The search concerns which of 15 crystals of three elements has an effective electron mass of 0.373 mₑ to within 0.020 mₑ. Candidates are evaluated one by one using PBE+D3 in SIESTA. The crystal structures were not relaxed in these calculations but taken from a prior relaxation with PBE+D3(BJ). Values of the band gap from earlier calculations are given below for all candidates.

| candidate | band gap (eV) |
|---|---|
| GaIn5Se6 (Cm) | 0.35 |
| MgSn3O4 (Cm) | 1.13 |
| Ga3InSe4 (P3m1) | 0.59 |
| Ga3InS4 (P3m1) | 1.25 |
| GaIn3Se4 (Cm) | 0.36 |
| AlB5N6 (P-62m) | 3.74 |
| MgSbSe3 (R-3) | 0.86 |
| Ga6SeS5 (Cm) | 1.37 |
| AlH3O3 (P2_1/c) | 5.61 |
| Hg3SeS2 (C2) | 0.93 |
| SnSeS (P3m1) | 0.74 |
| AlAgCl4 (C2/m) | 3.12 |
| Ga8Se7S (P3m1) | 0.90 |
| Ga5In3Se8 (Cm) | 0.59 |
| PbGeO3 (Cmcm) | 1.58 |

Candidates are selected on the basis that, for crystals of three elements, earlier results mostly link a larger band gap with a larger effective electron mass.

Calculation of the first candidate, SnSeS, gives 0.313 mₑ. A larger band gap is sought next because the value is too low, and MgSn3O4, with a band gap of 1.13 eV, gives 0.386 mₑ. With this value, the target of 0.373 mₑ is reached, and this crystal was taken as the answer after two runs.